We look for the strain along [001] under uniaxial stress that brings the volume per atom of CaIn2Si2 (P4mm) to 28.544 Å³, within 0.010 Å³, using PET-OMat-S calculations in UPET 0.3.1. We can compute the crystal only at 0, +0.5, +1 and +1.5 %.

A first calculation at +1 % yields 28.644 Å³.
So far the result is too high, and physics points the way: stretching a crystal usually gives it more volume. The search therefore tries 0 % and obtains 28.501 Å³.
A linear estimate from the last two results points to about +0.30 %. We run the closest setting, +0.5 %, and get 28.570 Å³.
The target of 28.544 Å³ lies between the results for 0 % and +0.5 %, two neighbouring settings, yet neither result falls within the tolerance. The closer one is +0.5 %, with 28.570 Å³. A straight line between the two results reaches the target at about +0.31 %.